## Screening of crystals that contain lithium for a target shear modulus

Calculations with MACE-MPA-0+D3(BJ) in MACE were run one candidate at a time to find which of 11 crystals that contain lithium gives a shear modulus of 30.2 GPa within 3.0 GPa. Earlier calculations had given the following values of formation energy for the candidates.

```
candidate  structure  formation energy (eV/atom)
Li2AgI3       Cmc2_1                     -1.1160
LiLaSn2O6      Fm-3m                     -2.2181
LiTa2AgO6       Cmmm                     -2.4773
Li2TaNbO6       Pmm2                     -2.7012
Li7Cu2N3        R-3m                     -0.4237
Li2CdGeO4     C222_1                     -1.9277
LiBH8O7          P-1                     -1.4449
Li7Au2N3        R-3m                     -0.4184
KNaLi2Te2       Pmma                     -1.0574
Li2NbSbO6        R-3                     -2.2902
LiGaSe2        I-42d                     -0.9379
```

The choice was guided by earlier results for crystals that contain lithium, among which a higher formation energy mostly went with a lower shear modulus.

LiGaSe2 was calculated first. Its shear modulus came out at 19.0 GPa. With the result too low, the search moved to a lower formation energy: Li2AgI3 (-1.1160 eV/atom), which gave 3.8 GPa. Against expectation from the formation energy, the result for Li2AgI3 moved away from the target. The search was continued. To bring the value up, a lower formation energy was needed. Li2CdGeO4, at -1.9277 eV/atom, was calculated and returned 30.0 GPa. This crystal satisfied the criterion, and the search was closed.